Finding the biaxial strain in the (001) plane that gives Ga5As4P (I-4) a chosen minimum direct gap

This section describes how I searched for the biaxial strain in the (001) plane at which the minimum direct gap of Ga5As4P (I-4) equals 0.652 eV within 0.010 eV, with calculations at the WC level in GPAW 26.7.0. Only -1.5, -0.75, 0, +0.75 and +1.5 % can be used as settings.

At 0 %, the first calculation yields 0.584 eV.
This is below the target, and a single run does not show which way to go, so I made a second run at +0.75 %. It gives 0.477 eV.
A linear estimate from the last two points gives about -0.48 %, so I chose the nearest available setting, -0.75 %. This yields 0.616 eV.
That moved the result toward the target without reaching it, so the next run was further along, at -1.5 %. It yields 0.645 eV.
The value is within the tolerance, so the search was complete after four runs.

For reference, all of these runs are collected in the following table in the order I made them.

```
strain (%)  minimum direct gap (eV)
0                             0.584
0.75                          0.477
-0.75                         0.616
-1.5                          0.645
```